For Mo2SeS3 (single layer), which strain along a shortest lattice vector under uniaxial stress brings the minimum direct gap to 1.71 eV, give or take 0.01 eV? We find out by running PBE in PySCF. Before these calculations, the crystal structures were relaxed with a different method, PBEsol. Only the settings -2.4, -1.2, 0, +1.2 and +2.4 % can actually be computed here.

Starting at +2.4 %, we obtain 1.65 eV. We started at the edge of the range and landed too low. From here the search can only go one way, so we try 0 %. This gives 1.75 eV.

Drawing a straight line through the last two results, we expect the target at about +1.0 %. At +1.2 %, the nearest setting we can use, the result is 1.70 eV. This is within the tolerance, and no further runs are needed.